I now ask what pressure brings the reflectance at 589 nm of O (P4_2/mnm) to 2.58 %, allowing a tolerance of 0.10 %. To find out, I carried out a series of HSE06+D3 calculations in VASP. The available data are limited to the settings 0, 2, 4, 6 and 8 GPa.

The run at 6 GPa, with which I began, gives 3.42 %. As the value is too high and its dependence on the setting is not yet known, I made a second run at 8 GPa. It gives 3.70 %. Drawing a straight line through the two most recent points, I expect the target at about 0.0 GPa. The nearest setting I can use is 0 GPa, giving 1.78 %. A linear estimate from the last two results places the target near 3.3 GPa. I therefore ran at 4 GPa, the closest setting available, which gives 3.07 %. The straight line through the previous two results meets the target near 2.5 GPa. I chose 2 GPa as the closest setting and obtained 2.61 %. This lies within the tolerance of the target, so I end the search here, after five runs.